The band gap of Mg2C3 (Pnnm) is to be brought to 1.818 eV, within 0.020 eV, by choice of the biaxial strain in the (001) plane. Runs at several settings are calculated with r2SCAN in VASP. The runs are restricted to -2, -1, 0, +1 and +2 %.

At 0 %, a value of 1.973 eV is found in the first run. Too high a value is found, but one run does not show the direction. A second run at +1 % gives 1.863 eV. The last step went the right way but not far enough, so +2 % is tried next. It gives 1.758 eV. A setting that meets the tolerance was not found. The results at +1 % and +2 %, which are neighbours among the available settings, lie on either side of 1.818 eV, and the one at +1 % is closest, with 1.863 eV. By linear interpolation, 1.818 eV would be reached at about +1.4 %.